Finding the biaxial strain in the (100) plane that gives BaTiO3 (P4mm) a chosen minimum direct gap

Using PBEsol in the unnamed code, we search for the biaxial strain in the (100) plane at which the minimum direct gap of BaTiO3 (P4mm) comes to 2.262 eV, allowing a deviation of 0.005 eV. We can run the calculation only at 0, +0.8, +1.6 and +2.4 %.

We start the search at 0 %, which gives 2.223 eV.
The search begins at one end of the available settings. The result lies below the target, which points the search inward. The run with +0.8 % follows and gives 2.259 eV.
At +0.8 % the result, 2.259 eV, matches 2.262 eV within the tolerance. This ends the search.